### Effect of pressure on the maximum zone-centre phonon frequency without LO shift of KLaO2 (R-3m)

The question is which pressure brings the maximum zone-centre phonon frequency without LO shift of KLaO2 (R-3m) to 425 cm⁻¹, within 1 cm⁻¹. It is answered with PBEsol in Quantum ESPRESSO. Values are available at 0, 2.5, 5 and 7.5 GPa. Other settings have no entries.

We start at 0 GPa. This gives 414 cm⁻¹. At the end setting of the first run, the value was too low. So the search can only move one way. 2.5 GPa comes next, with a result of 425 cm⁻¹. That is within the tolerance. In total the search took two runs.